I wanted to find which of 11 films with (110) faces has a work function of 4.195 eV, within 0.060 eV, calculating the work function for one candidate at a time with PBEsol in GPAW 26.7.0.

For each candidate, the mean nearest-neighbour distance from earlier calculations is as follows.

| candidate | crystal structure | film | mean nearest-neighbour distance (Å) |
|---|---|---|---|
| V2ZnAl(110) | P4/mmm | 9.1 Å | 2.5540 |
| AlCo2Cu2(110) | Imm2 | 4.1 Å | 2.3984 |
| InAs(110) | rock salt | 4.0 Å | 2.6328 |
| Li3Ag2(110) | P4/mmm | 6.7 Å | 2.6612 |
| AlInCu(110) | Fmmm | 4.4 Å | 2.5786 |
| NaPb(110) | P4/mmm | 4.8 Å | 3.2429 |
| TiNbC2(110) | P4/mmm | 6.6 Å | 2.1322 |
| Cs(110) | fcc | 8.1 Å | 5.3649 |
| NiCu2(110) | fluorite | 11.4 Å | 2.3329 |
| MnNi(110) | CsCl type | 4.1 Å | 2.4112 |
| TiVGe4(110) | F222 | 4.2 Å | 2.5605 |

I guide the choice by a trend seen in earlier results for films with (110) faces: those with a larger mean nearest-neighbour distance mostly have a smaller work function.

I started with Cs(110) and obtained 2.046 eV. To bring the value up, I picked NaPb(110), with a smaller mean nearest-neighbour distance (3.2429 Å), and got 3.326 eV. Since the value falls short of the target, I took NiCu2(110), whose mean nearest-neighbour distance is smaller at 2.3329 Å. The result was 4.891 eV. Linear estimate: mean nearest-neighbour distance of about 2.7376 Å. Nearest remaining candidate: Li3Ag2(110), 2.6612 Å. Result: 3.545 eV. By a linear estimate from the last two results, the target corresponds to a mean nearest-neighbour distance near 2.5027 Å. The closest candidate left is V2ZnAl(110), at 2.5540 Å. It gave 4.190 eV. That matches the target of 4.195 eV within the tolerance, so this is the crystal I was after.